### Finding a crystal among crystals of three elements that has the wanted minimum optical phonon frequency

Which of these 11 crystals of three elements has a minimum optical phonon frequency of 45 cm⁻¹, within 6 cm⁻¹? The minimum optical phonon frequency is calculated with r2SCAN+D4 in the unnamed plane-wave code, one candidate at a time. The mean atomic mass is already known for every candidate and is listed below.

```
candidate  structure  mean atomic mass (u)
Cs4Br3Cl       Im-3m                 100.9
Al2AsP           R3m                  40.0
Ga2AsP           R3m                  61.3
Al3BN4         P-43m                  18.5
Al3BP4         P-43m                  27.0
Ga3InAs4       P-43m                  78.0
SrCu2O2     I4_1/amd                  49.3
Cd4SeS3        P-43m                  78.1
LiGaSe2        I-42d                  58.7
AlGaO3           R-3                  28.9
Al3BAs4        P-43m                  48.9
```

Since earlier results for crystals of three elements show a higher mean atomic mass mostly going with a lower minimum optical phonon frequency, the search follows that pattern when choosing candidates.

First up is Cs4Br3Cl. Its minimum optical phonon frequency comes out at 23 cm⁻¹.

That is too low, so next comes a crystal with a lower mean atomic mass: Cd4SeS3, at 78.1 u. It gives 48 cm⁻¹.

That fits, so the search stops with this crystal.